Target mean nearest-neighbour distance of Bi2TeSe (P3m1) via control of biaxial strain in the (0001) plane

Objective: find the biaxial strain in the (0001) plane at which the mean nearest-neighbour distance of Bi2TeSe (P3m1) reaches 3.0318 Å within 0.0009 Å. Each run is a MACE-MPA-0+D3(BJ) calculation in MACE 0.3.16. Runs are available only at the following settings: 0, +0.75, +1.5 and +2.25 %.

The first run is made at 0 % and gives 3.0147 Å. The current result is too low. It is known that stretching a crystal usually moves its atoms apart. Accordingly, +1.5 % is chosen next. Result: 3.0260 Å. A straight line through the last two runs reaches the target at about +2.27 %. The nearest available setting is +2.25 %, which gives 3.0320 Å. The result agrees with the target of 3.0318 Å within the tolerance. The search is complete after three runs.